We want the pressure at which the minimum direct gap of CO2 (rutile) comes to 7.269 eV, give or take 0.030 eV. Calculations with LAK in VASP should tell us. All structures used here come from an earlier relaxation with HSE06+D3. For this study, runs are limited to 0, 2, 4 and 8 GPa, with nothing in between.

At 4 GPa, the first result is 7.860 eV. Too high so far. One run is not enough to know which way to go, so a second one at 2 GPa follows, giving 7.594 eV.

A straight line through the last two runs reaches the target at about −0.4 GPa. The nearest available setting is 0 GPa, which gives 7.250 eV. The search ends here after three runs: 0 GPa gives 7.250 eV, within tolerance of the target of 7.269 eV.